A crystal with a chosen formation energy among crystals that contain vanadium

Which of 16 crystals that contain vanadium has a formation energy of −1.1567 eV/atom, within 0.0700 eV/atom? Each candidate is calculated in turn. The calculations use SevenNet-0 in SevenNet. Each candidate already has a calculated volume per atom. The values are as follows.

| candidate | structure | volume per atom (Å³) |
|---|---|---|
| HfV3N4 | P4/mmm | 9.528 |
| NbV2N3 | P-6 | 10.422 |
| Ta2Nb2VMoN6 | P-6 | 11.325 |
| VFeC | P3m1 | 10.344 |
| TaVCN | R3m | 10.141 |
| Ta2V2Si4As3P | I4mm | 15.154 |
| Ti4VN5 | Immm | 9.514 |
| V4Co3Sn4 | P3m1 | 15.842 |
| ZrTiVN3 | I4mm | 10.388 |
| VPb3 | Pm-3n | 26.806 |
| Ta2NbVN4 | Amm2 | 10.640 |
| Zr2V2WMo | C2/m | 17.650 |
| TaV2Co6Ni3 | R-3m | 11.421 |
| V2GeSn | R3m | 19.437 |
| VP2 | C2/m | 13.713 |
| ZrVRuSi2 | I-4m2 | 15.328 |

The candidates are crystals that contain vanadium. For such crystals that contain vanadium, earlier results link a larger volume per atom with a higher formation energy in most cases. The choice relies on this link. The search starts with Zr2V2WMo. The result is −0.1427 eV/atom. This lies above the target. The search moves to a smaller volume per atom. The candidate is Ti4VN5 (9.514 Å³), and it gives −1.6208 eV/atom. Drawn straight through the last two results, the line meets the target near 12.069 Å³ in volume per atom. TaV2Co6Ni3 comes nearest of the rest, at 11.421 Å³. The value is −0.2104 eV/atom. The last two results define a straight line. It reaches the target at a volume per atom of roughly 10.142 Å³. TaVCN, at 10.141 Å³, is the nearest remaining crystal. It yields −0.8048 eV/atom. The result is above the target. So a crystal with a smaller volume per atom comes next: HfV3N4, at 9.528 Å³. It yields −1.1584 eV/atom. The match is found. The search ends here, after five runs.